Which of 13 crystals of space group P6/mmm has a density of states near the Fermi level of 0.546 states/eV per atom, within 0.020 states/eV per atom? The density of states near the Fermi level is calculated with LAK in VASP, one candidate at a time.

For each candidate, the mean nearest-neighbour distance is already known from previous calculations. The table lists these values.

| candidate | mean nearest-neighbour distance (Å) |
|---|---|
| LaPt5 | 2.81 |
| YSi2 | 2.59 |
| HfNbB4 | 2.04 |
| NaPt3B | 2.29 |
| HfBe2 | 2.36 |
| ZrNbB4 | 2.05 |
| VB2 | 1.92 |
| LaPd5 | 2.83 |
| YB2 | 2.18 |
| LaIr5 | 2.75 |
| HfTiB4 | 2.01 |
| MoB2 | 1.98 |
| NbB2 | 2.03 |

Among crystals of space group P6/mmm, a larger mean nearest-neighbour distance mostly goes with a higher density of states near the Fermi level, according to earlier results. The search uses this as a guide.

For a start, NbB2 is taken. Its density of states near the Fermi level is 0.341 states/eV per atom. The value lies below the target, so the next candidate needs a larger mean nearest-neighbour distance. NaPt3B, with 2.29 Å, gives 0.284 states/eV per atom. The value for NaPt3B moved the wrong way. The rule of thumb based on the mean nearest-neighbour distance is only a guide, and the search continues. Since the value is too low, YSi2 is chosen next for its larger mean nearest-neighbour distance, 2.59 Å. It gives 0.542 states/eV per atom. This is the crystal the search was aiming for.